### Finding a crystal with a chosen density among crystals of space group Pm

The task is to find, among 13 crystals of space group Pm, one whose density is 5.42 g/cm³ to within 0.20 g/cm³. Each candidate is calculated in turn with rVV10 in the unnamed plane-wave code. To guide the search, we use the mean atomic mass of each candidate, which is already available:

```
candidate     mean atomic mass (u)
Al4B4AsN7                       20
Cd3SnTe2Se2                    109
ZrMo3Te8                       117
Ge4TeSeO2                       66
ZrTiSe6                         77
Nb2SO3                          44
Hg6Sn2Te3Se5                   139
ZnSnS2                          62
Ge3SnSe3S                       76
WMoSeS3                         76
Re2Mo2Te7Se                    128
In2Bi2Te3S3                    113
Ge4Se3S                         70
```

Among crystals of space group Pm, a higher mean atomic mass mostly goes with a higher density, according to earlier results. This helps us choose the next candidate.

We start with Nb2SO3. The calculation gives 4.85 g/cm³.

The result is below the target. The next candidate should have a higher mean atomic mass, so we take ZnSnS2 (62 u) and obtain 3.97 g/cm³.

This goes against our rule of thumb: ZnSnS2 lies further from the target. Clearly the mean atomic mass does not decide everything, and the search goes on. We are below the target, so we move to ZrTiSe6, with a higher mean atomic mass of 77 u. Its result is 5.37 g/cm³.

This is the crystal we were looking for, so the search ends after three runs.